## Which of the crystals that contain boron has the wanted shear modulus

Goal: a shear modulus of 157.89 GPa, to within 9.00 GPa. The candidates are 15 crystals that contain boron. PBEsol calculations in GPAW are run for one at a time. Earlier calculations give the formation energy of each candidate. The table lists them.

```
candidate     structure  formation energy (eV/atom)
Al3GaB2As6         P31m                     −0.1318
GaBSbAs             R3m                      0.0753
BP          zinc blende                     −0.4399
B4Sb2AsP          I-42m                      0.1431
Al3BSb2As2         Amm2                      0.0081
BaB6              Pm-3m                     −0.4224
HfB2             P6/mmm                     −1.0773
NbMoB4           P6/mmm                     −0.5700
LuBSe3             R-3c                     −0.8038
B2PN               P3m1                     −0.3194
BN          zinc blende                     −1.3561
B2SbAs            P-4m2                      0.2165
B2Te5              I4/m                      0.1998
TaW2B6             R-3m                     −0.3413
MgHf2B6            R-3m                     −0.7029
```

We can use a trend here. Earlier results for crystals that contain boron show that the shear modulus is mostly lower where the formation energy is higher. This points to the next candidate.

1. Candidate one is B4Sb2AsP. Its calculated shear modulus is 108.28 GPa.
2. The value is below the target. Next is Al3GaB2As6, with a lower formation energy of −0.1318 eV/atom. It gives 51.76 GPa.
3. The result for Al3GaB2As6 moved away from the target. The rule of thumb failed here. Formation energy is not all that counts. The search goes on. Since the value falls short, I move to a lower formation energy and choose NbMoB4 (−0.5700 eV/atom). The result is 193.49 GPa.
4. By a straight line through the last two points, the target needs a formation energy near −0.4599 eV/atom. BP is closest, at −0.4399 eV/atom, and gives 163.03 GPa.

It meets the tolerance. This crystal is the answer, found after four runs.